I want the thickness of a film with (110) faces at which NbN (I4_1md) has an electron affinity of 2.483 eV, to within 0.002 eV. The runs are r2SCAN calculations in VASP. The settings available to me are 5.1, 9.3, 13.4 and 17.5 Å, and no others.

I start at 5.1 Å, which gives 2.703 eV. With the first run at an end of the range and its value too high, only settings on one side remain. I tried 9.3 Å and got 2.507 eV. That moved the right way but not far enough, so I go further, to 17.5 Å. It gives 2.477 eV. Since the target falls between 9.3 Å and 17.5 Å, the next run is at 13.4 Å, which gives 2.483 eV. That is inside the tolerance, and I need no further runs.